We have 13 crystals that contain lead. We want one whose maximum zone-centre phonon frequency without LO shift is 174.2 cm⁻¹, give or take 20.0 cm⁻¹. Candidates are calculated one by one with MACE-MPA-0 in MACE 0.3.16. We start from the mean atomic mass, which is known for all candidates:

| candidate | structure | mean atomic mass (u) |
|---|---|---|
| NbPb2BiO6 | Pmm2 | 81 |
| ZrHf2Pb3O9 | P4/mmm | 81 |
| MgPb4Se4S | I4mm | 120 |
| HfPbO3 | cubic perovskite | 87 |
| TaInPb2O6 | P4/mmm | 81 |
| HfSn2Pb3O9 | Cmmm | 79 |
| Li6PbO5 | I4mm | 27 |
| SnPbTeS | Pmm2 | 121 |
| Ti3PbO8 | Cmmm | 40 |
| Pb2SO | R-3m | 116 |
| CaZr2PbO6 | R3m | 53 |
| CaZr8Pb7O24 | Pm-3m | 65 |
| Pb2TeS5 | C2/c | 88 |

We use a rule from earlier results for crystals that contain lead. A higher mean atomic mass usually comes with a lower maximum zone-centre phonon frequency without LO shift. This guides the choice.

We begin with MgPb4Se4S. It gives 249.7 cm⁻¹. Too high. The next candidate should have a higher mean atomic mass. We take SnPbTeS (121 u), which gives 176.8 cm⁻¹. This crystal meets the target of 174.2 cm⁻¹. The search is complete.